The question is which biaxial strain in the (0001) plane brings the minimum direct gap of MoSeS (P-3m1) to 1.469 eV, with a tolerance of 0.020 eV. It is answered with PBE+D3(BJ) calculations in VASP. No runs can be made at settings other than 0, +1.2, +2.4 and +3.6 %.

The initial run is at +3.6 %. It gives 1.253 eV.

Starting from an extreme setting gave a value that is too low. That leaves settings on one side only, and the next run, with +2.4 %, gives 1.354 eV.

The linear estimate from the last two runs is about +1.0 %. The closest setting that can be run is +1.2 %, and it gives 1.466 eV.

The value falls inside the tolerance, which ends the search.